The question is which of 13 cadmium-doped crystals has a substitution energy of 1.56 eV, within 0.10 eV. We calculate the substitution energy with PBEsol in VASP 6.6.1, one candidate at a time. Each candidate's distance to the site's neighbours is already known from earlier calculations, and the table shows them.

```
candidate	crystal structure	defect	mean distance to neighbours (Å)
ZnGa2S4	I-4	Cd-doped, cell of 35 atoms	2.50
Sc2GaN3	P-3m1	Cd-doped, cell of 24 atoms	2.29
KNbO3	R3m	Cd-doped, cell of 35 atoms	2.79
In	fcc	Cd-doped, cell of 27 atoms	3.28
AlSb	Pa-3	Cd-doped, cell of 32 atoms	2.80
InAlN2	P3m1	Cd-doped, cell of 32 atoms	2.21
InSb	zinc blende	Cd-doped, cell of 32 atoms	2.78
Nb3In	Pm-3n	Cd-doped, cell of 32 atoms	2.94
TlMo3Te3	P6_3/m	Cd-doped, cell of 28 atoms	3.51
CoTe2	Pnnm	Cd-doped, cell of 24 atoms	2.83
Al5As4P	R3m	Cd-doped, cell of 30 atoms	2.59
Nb3Bi	Pm-3n	Cd-doped, cell of 32 atoms	2.95
ReSi	P2_13	Cd-doped, cell of 32 atoms	2.79
```

Among cadmium-doped crystals, a larger distance to the site's neighbours has mostly gone with a lower substitution energy in earlier results, so we can use the distance to the site's neighbours as a guide.

So we try Cd-doped Nb3Bi first, and the substitution energy is 1.17 eV.

The value is below the target, so we move to Cd-doped CoTe2, with its smaller distance to the site's neighbours of 2.83 Å. It gives 1.29 eV.

Fitting a straight line through the last two results gives a distance to the site's neighbours near 2.56 Å. We pick Cd-doped Al5As4P, at 2.59 Å, the nearest one left, and get 1.58 eV.

That is within the tolerance, so this crystal is the one we were looking for, found after three runs.